# CsLuMn2O6 (P-6m2): determination of the pressure required for a specified density of states near the Fermi level

The aim is to establish, by PBE calculations in VASP, the pressure at which the density of states near the Fermi level of CsLuMn2O6 (P-6m2) equals 0.25 states/eV per atom to within 0.01 states/eV per atom. Calculations can only be run at the following settings: 0, 1.5, 3 and 6 GPa.

The initial run was made at 1.5 GPa and gave 0.16 states/eV per atom.

That is too low. To establish the direction, a second run at 0 GPa was made, giving 0.13 states/eV per atom.

Drawing a straight line through the two most recent results puts the target near 6.0 GPa. At 6 GPa, the closest available setting, the result is 0.25 states/eV per atom.

This meets the target of 0.25 states/eV per atom within tolerance. The search is complete after three runs.